## A search of crystals of three elements by net spin moment per atom

The question is which of 9 crystals of three elements has a net spin moment per atom of 0.28 μB, within 0.03 μB. I calculated the net spin moment per atom for one candidate at a time, with PBEsol in SIESTA. Before these calculations, the structures were relaxed with LDA.

Each candidate's density of states near the Fermi level is known from earlier calculations, as follows:

| candidate | DOS within 0.2 eV of the Fermi level (states/eV per atom) |
|---|---|
| MnRhP4 (P2/m) | 0.3 |
| NbVO4 (I-4m2) | 0.6 |
| Zn3CuO4 (C2/m) | 0.4 |
| CrCoAs (P4/nmm) | 0.9 |
| TiNbO4 (P-4m2) | 0.7 |
| MnFe2Si (Heusler) | 1.0 |
| TiVO4 (Cmmm) | 0.4 |
| AlCo2Mo (Heusler) | 1.0 |
| CoNi2Pd3 (C2/m) | 1.3 |

The choice was guided by earlier results for crystals of three elements. In those, a higher density of states near the Fermi level mostly came with a larger net spin moment per atom.

The search began with MnFe2Si. That gives 0.75 μB.

That is too high. So the next candidate has a lower density of states near the Fermi level: Zn3CuO4, at 0.4 states/eV per atom. It gives 0.00 μB.

From the last two runs, a linear estimate gives a density of states near the Fermi level of roughly 0.6 states/eV per atom. NbVO4 has 0.6 states/eV per atom, the nearest of those left. The result is 0.30 μB.

That matches the target of 0.28 μB. The search ends with this crystal, after three runs.